This search looks for the strain along [100] under uniaxial stress that gives WP2 (Cmc2_1) a uniaxial stress of -4.9 GPa, with a tolerance of 0.7 GPa. All runs use LDA in GPAW. The available settings are limited to -2.4, -1.2, +1.2 and +2.4 %.

At -1.2 %, the first result is -3.6 GPa. It is known that more stretching needs more tensile stress. The value so far being too high, -2.4 % was chosen next and gave -7.3 GPa. The target of -4.9 GPa falls between the results of the neighbouring settings -2.4 % and -1.2 %. No setting lies between them, and neither result is within the tolerance. -1.2 % gives the closest value, -3.6 GPa. Linear interpolation estimates the crossing at about -1.6 %.